We have 14 crystals of space group Pmm2. We want one with a density of 8.741 g/cm³, give or take 0.200 g/cm³. Each candidate is calculated in turn, using LDA in Quantum ESPRESSO 7.5.

To guide the choice, we use the mean atomic mass. It is known for all candidates, as listed below.

| candidate | mean atomic mass (u) |
|---|---|
| Zr3TiO8 | 37.46 |
| TiMoN2 | 42.96 |
| Al2In2PN3 | 44.57 |
| BaZr2PbO6 | 62.30 |
| Ta2O5 | 63.13 |
| In3Sb | 116.55 |
| Sc2AlInN4 | 35.97 |
| AlGa3SbP3 | 56.35 |
| ZrHfPb2O6 | 78.01 |
| ZnNiPd2 | 84.23 |
| ZrTiMo2N4 | 48.38 |
| B4As2PN | 29.76 |
| Al6Sb2As3P | 55.10 |
| Zr3TiSe8 | 79.44 |

We can use a trend seen in crystals of space group Pmm2. Those with a higher mean atomic mass mostly have a higher density. The first candidate is B4As2PN. Its density comes out at 3.367 g/cm³. Since the value is too low, a crystal with a higher mean atomic mass is chosen next. This is ZnNiPd2, with 84.23 u, and it gives 10.856 g/cm³. Fit a straight line to the last two points. The target falls at a mean atomic mass of roughly 68.85 u. We pick Ta2O5 (63.13 u), the nearest one left. We get 8.798 g/cm³. That is our crystal. In total we made three runs.